On the biaxial strain in the (111) plane required for a given mean nearest-neighbour distance of BaSrTi2O6 (Fm-3m)

This section seeks the biaxial strain in the (111) plane that brings the mean nearest-neighbour distance of BaSrTi2O6 (Fm-3m) to 2.140 Å within 0.001 Å, using a series of PBEsol calculations in GPAW. The set of settings at which calculations were possible is limited to -1.5, -0.75, 0, +0.75 and +1.5 %.

The first calculation, at -0.75 %, gives 2.125 Å. At this stage the result is too low. It is known that stretching a crystal usually moves its atoms apart, and the search therefore moves to +0.75 %. This setting gives 2.140 Å. The result is therefore within the tolerance, and the search concludes.